Task: find the biaxial strain in the (110) plane at which the maximum zone-centre phonon frequency without LO shift of SnO2 (rutile) reaches 838.51 cm⁻¹ within 4.00 cm⁻¹, using rigid-ion Morse calculations in LAMMPS 22 Jul 2025. The search is restricted to the settings -2, -1, 0, +1 and +2 %.

The run at −1 % comes out at 877.41 cm⁻¹. Too high, so a probe at 0 % follows and gives 857.23 cm⁻¹.

The last two runs, joined by a straight line, point to about +0.9 %. At +1 %, the closest available, the result is 841.18 cm⁻¹. The target of 838.51 cm⁻¹ is met within the tolerance, and the search stops here.

The table below gathers these runs in sequence.

```
strain (%),"max. phonon at Γ, no LO shift (cm⁻¹)"
-1,877.41
0,857.23
1,841.18
```